Which biaxial strain in the (0001) plane gives Si11GeC2 (R3m) the volume per atom we want

The question here is at which biaxial strain in the (0001) plane the volume per atom of Si11GeC2 (R3m) reaches 17.73 Å³, within 0.07 Å³. We answer it with PBEsol calculations in VASP 6.6.1. Only a fixed set of settings is available for runs, namely -2.4, -1.2, 0, +1.2 and +2.4 %.

We start at +1.2 % and get 17.60 Å³. The value so far is too low. Since stretching a crystal usually gives it more volume, the next setting to try is +2.4 %, and it gives 17.93 Å³. No setting hits the target here. +1.2 % and +2.4 % sit next to each other and their results bracket 17.73 Å³, yet both miss the tolerance. The nearest one is +1.2 %, at 17.60 Å³, and interpolating linearly between them puts the target at roughly +1.7 %.